Target: a substitution energy of 2.455 eV, within 0.100 eV, among 12 indium-doped crystals. Method: LDA in GPAW, one candidate per run. For each candidate, the table lists the distance to the site's neighbours obtained in earlier calculations.

| candidate | crystal structure | defect | mean distance to neighbours (Å) |
|---|---|---|---|
| SiGe3 | C2/m | In-doped, +1% biaxial strain in the (11-20) plane, cell of 32 atoms | 2.530 |
| ZnCd3S4 | P-43m | In-doped, cell of 32 atoms | 2.501 |
| ZnCdSeS | P3m1 | In-doped, cell of 36 atoms | 2.556 |
| Si3Ge3N8 | R3 | In-doped, cell of 28 atoms | 2.036 |
| BaCdAsF | P4/nmm | In-doped, cell of 32 atoms | 2.948 |
| SiGe | R-3m | In-doped, cell of 28 atoms | 2.531 |
| Ge2SnTe2Se | P3m1 | In-doped, cell of 24 atoms | 3.021 |
| TiS2 | – | In-doped, sheet, cell of 36 atoms | 2.567 |
| SnO2 | P4_2/mnm | In-doped, +3% biaxial strain in the (001) plane, cell of 24 atoms | 2.139 |
| Ti4AlGeC2 | P-6m2 | In-doped, cell of 32 atoms | 2.911 |
| LiMg2Ga | Heusler | In-doped, cell of 32 atoms | 2.885 |
| Ge6SnPb | P3m1 | In-doped, cell of 32 atoms | 2.604 |

In earlier results for indium-doped crystals, those with a larger distance to the site's neighbours mostly had a lower substitution energy. This trend is used to decide which candidate to try next.

The first candidate is In-doped Ge6SnPb, with a substitution energy of 0.043 eV.

The value is too low, so the search turns to a smaller distance to the site's neighbours: In-doped Si3Ge3N8, at 2.036 Å, gives 2.606 eV.

A straight line through the last two results puts the target at a distance to the site's neighbours of about 2.069 Å. Of the remaining candidates, In-doped SnO2 comes nearest (2.139 Å), and it gives 2.388 eV.

This value satisfies the tolerance, and the search among the crystals stops with this one.